### Looking through crystals that contain niobium for the required c-axis thermal expansion coefficient at 300 K

My aim is a crystal among 15 crystals that contain niobium with a c-axis thermal expansion coefficient at 300 K of 24.17 ×10⁻⁶/K, give or take 0.80 ×10⁻⁶/K. I run PET-OMAD-S calculations in UPET for one candidate after another.

Earlier calculations already provide the bulk modulus of each candidate. I list these values here.

| candidate | structure | bulk modulus (GPa) |
|---|---|---|
| LiNbO2 | P6_3/mmc | 153.6 |
| NbVN2 | P-6m2 | 304.7 |
| NbMo3 | P4/mmm | 230.4 |
| NbRh | P4/mmm | 218.2 |
| NbN | I4_1md | 294.1 |
| TaNbC2 | R-3m | 289.8 |
| TiNbC2 | P4/mmm | 256.2 |
| KNbO2 | P6_3/mmc | 142.5 |
| NbIr | P4/mmm | 252.9 |
| NbAlRu2 | P4/mmm | 222.4 |
| TiNbN2 | P-6m2 | 271.6 |
| NbW2 | I4/mmm | 241.6 |
| NbGa3 | I4/mmm | 122.6 |
| NaNbSe2 | P6_3/mmc | 65.3 |
| NbAl | I4_1/amd | 134.4 |

Earlier results for crystals that contain niobium show that those with a higher bulk modulus mostly have a smaller c-axis thermal expansion coefficient at 300 K, and I used this to guide my choice.

First I calculated NbN, and the c-axis thermal expansion coefficient at 300 K is 0.10 ×10⁻⁶/K. Since the result is too low, I moved to NaNbSe2, whose bulk modulus is lower at 65.3 GPa. The result is 24.57 ×10⁻⁶/K. This crystal is the one that matches the target of 24.17 ×10⁻⁶/K, so the search is complete.